### Mean nearest-neighbour distance of BaYFeCuO5 (P4mm) as a function of biaxial strain in the (001) plane

Target for BaYFeCuO5 (P4mm): mean nearest-neighbour distance of 2.067 Å, tolerance 0.001 Å. The setting varied is biaxial strain in the (001) plane. Calculations use PBE in VASP 6.6.1. Runs are possible only at -1.5, -1, -0.5 and 0 %.

The first calculation, at 0 %, returns 2.085 Å. As stretching a crystal usually moves its atoms apart, a value that is too high calls for a step toward −0.5 %. That run gives 2.079 Å. The last two runs put the target at about −1.50 % on a straight line. The closest setting, −1.5 %, gives 2.066 Å. Close enough to the target of 2.067 Å. Search finished.